Here we search for the biaxial strain in the (10-10) plane that brings the volume per atom of Al2PN (P3m1) to 14.82 Å³ within 0.02 Å³, using PBE in VASP. Our choice is restricted to -2.25, -1.5, -0.75 and 0 %, because these are the only settings at which a run can be done.

We begin with -1.5 %, which gives 14.95 Å³. So far the result is too high. We know that stretching a crystal usually gives it more volume, and this tells us which side to move to. The next setting is -2.25 %, and it gives 14.81 Å³. So the answer is -2.25 %, giving 14.81 Å³. It took two runs to get there. To hit 14.82 Å³ exactly, interpolation between the runs suggests about -2.196 %.